Among 16 crystals of space group Pm-3m that contain oxygen, the one with a Debye temperature of 264 K, within 9 K, is sought. The Debye temperature is calculated for one candidate at a time, with MACE-MPA-0 in MACE. Values of mean nearest-neighbour distance from earlier calculations are available for all candidates. They are shown here.

| candidate | mean nearest-neighbour distance (Å) |
|---|---|
| Cd4SO3 | 2.48 |
| Ba4Se3O | 3.24 |
| SbO | 2.34 |
| Ba3CdO4 | 2.72 |
| Yb3SnO | 2.59 |
| Ca3ZnO | 2.63 |
| Sr3SiO | 2.73 |
| Ca3GaO | 2.60 |
| Ca3SiO | 2.58 |
| Lu3MgO | 2.57 |
| La3InO | 2.74 |
| Mg3CdO4 | 2.22 |
| Ca3PbO | 2.66 |
| MgCd3O4 | 2.34 |
| La3MgO | 2.76 |
| Sc4O | 2.47 |

The choice is guided by earlier results for crystals of space group Pm-3m that contain oxygen. In these, a larger mean nearest-neighbour distance mostly went with a lower Debye temperature.

The first candidate is Ca3ZnO. Its Debye temperature comes out as 353 K. The result is too high. A larger mean nearest-neighbour distance is therefore sought. La3MgO is chosen (2.76 Å), and it gives 244 K. By a linear estimate, a mean nearest-neighbour distance of about 2.74 Å is needed. The closest remaining candidate is La3InO (2.74 Å). The result is 258 K. The crystal sought has therefore been found.